For CoNi7Si4Ge4 (Pm), find the biaxial strain in the (010) plane that gives a mean nearest-neighbour distance of 2.3243 Å, within 0.0004 Å. Method SevenNet-0, program SevenNet. Settings other than -2, -1, 0, +1 and +2 % cannot be run.

The first setting, 0 %, gives 2.3272 Å. Because stretching a crystal usually moves its atoms apart and the current value is too high, -1 % is tried next. It gives 2.3255 Å. A straight line through the last two results points to about -1.7 %. -2 % is the nearest setting and gives 2.3243 Å. This is within tolerance, and the search ends after three runs.